### Matching a desired work function across films that contain tin

We sought which of 11 films that contain tin has a work function of 4.65 eV, within 0.03 eV, calculating the work function one candidate at a time with PBEsol in GPAW.

The following table collects the mean nearest-neighbour distances of the candidates, which are known from earlier calculations.

| candidate | crystal structure | film | mean nearest-neighbour distance (Å) |
|---|---|---|---|
| Fe5Ge3Sn2(10-10) | – | 7 Å, Sn at the surface | 2.4332 |
| ScSn3(0001) | P6_3/mmc | 8.4 Å | 3.0593 |
| CoPdSn2(10-10) | P-3m1 | 13.6 Å | 2.5640 |
| CdSn2As2(11-20) | R-3m | 4.0 Å | 2.6359 |
| Si2GeSnC2(11-20) | P3m1 | 7.0 Å | 1.9763 |
| SnBi(11-20) | – | 9 Å, Sn at the surface | 3.0457 |
| AgAu2Sn(001) | Cmcm | 4.9 Å | 2.9067 |
| InAuSn2(110) | P4/mmm | 9.7 Å | 2.9871 |
| MnCu2Sn(100) | Ama2 | 6.4 Å | 2.6212 |
| BaZn2Sn2(100) | P4/nmm | 9.5 Å | 2.8582 |
| Cu2AgSn(100) | Pmn2_1 | 6.7 Å | 2.6788 |

The choice among the candidates is guided by earlier results for films that contain tin, in which a larger mean nearest-neighbour distance mostly came with a smaller work function. Calculated first, SnBi(11-20) has a work function of 4.30 eV. The value lies below the target, and the next candidate, Cu2AgSn(100), has a smaller mean nearest-neighbour distance of 2.6788 Å. It yields 4.64 eV. With this result, the search has found the crystal it was looking for, after two runs.